The aim is to find, among 9 films with (100) faces, a crystal with a work function of 4.24 eV, accepted within 0.04 eV. Each candidate is calculated separately with PBE, using VASP.

Previous calculations have determined the mean nearest-neighbour distance of each candidate. These values are collected in the table below.

\begin{tabular}{lrrr}
\hline
candidate & crystal structure & film & mean nearest-neighbour distance (Å) \\
\hline
Mg2SiSnN4(100) & I-4 & 11.8 Å & 1.877 \\
Mn2SiGe(100) & P2\_1 & 4.6 Å & 2.411 \\
TaNbTeC(100) & Imm2 & 9.6 Å & 2.319 \\
Zr2InNi2(100) & P4/mbm & 7.2 Å & 2.584 \\
Zr2TiNiSi4(100) & – & 8 Å, Ni at the surface & 2.469 \\
MoSO(100) & Cmmm & 6.9 Å & 2.030 \\
TaMo(100) & Cmmm & 8.1 Å & 2.679 \\
FeNi(100) & P4/nmm & 7.5 Å & 2.411 \\
Al5Ag(100) & C2/m & 21.2 Å & 2.837 \\
\hline
\end{tabular}

For films with (100) faces, earlier results indicate that the work function is mostly smaller where the mean nearest-neighbour distance is larger. The search uses this to decide which candidate to try.

For the first candidate, Mg2SiSnN4(100), the calculation gives 5.33 eV.

The result is above the target. The search therefore moves to a crystal with a larger mean nearest-neighbour distance, Zr2TiNiSi4(100) (2.469 Å), which gives 4.06 eV.

The result is below the target. The search therefore moves to a crystal with a smaller mean nearest-neighbour distance, TaNbTeC(100) (2.319 Å), which gives 4.25 eV.

This crystal is the one that was looked for, so the search ends here.